I searched for the biaxial strain in the (001) plane that gives CdTe (zinc blende) a density of 5.694 g/cm³, accepting a deviation of 0.008 g/cm³. All runs used PBE+D3(BJ) with CP2K. The available settings are limited to -2.4, -1.2, 0, +1.2 and +2.4 %, so the answer has to be taken from among these.

At 0 %, the calculation gives 5.715 g/cm³.

At this point the result is too high. It is known that stretching a crystal usually lowers its density, so the search moves to +1.2 %. This gives 5.676 g/cm³. Neither 0 % nor +1.2 % gives a result within the tolerance, although the target of 5.694 g/cm³ lies between their results and the two are neighbouring settings. The search therefore ends with no match. The better of the two is +1.2 %, at 5.676 g/cm³, and a straight line between the results would meet the target near +0.6 %.